Using UPET with PET-OMAD-S, runs at several settings were made to find the biaxial strain in its plane at which the film height of PtSnSe2S2 (single layer) is 3.03 Å, within 0.01 Å. Only the settings 0, +0.8, +1.6 and +2.4 % were available for the runs.

The first run, at +1.6 %, gives 3.06 Å.

Because the value is too high and the direction is not yet known, the next run was made at +0.8 %, and it gives 3.09 Å.

From a linear estimate based on the last two runs, the target should be reached at about +2.40 %. Running at the nearest available setting, +2.4 %, gives 3.03 Å.

This value is sufficiently close to the target, and so no further runs were needed.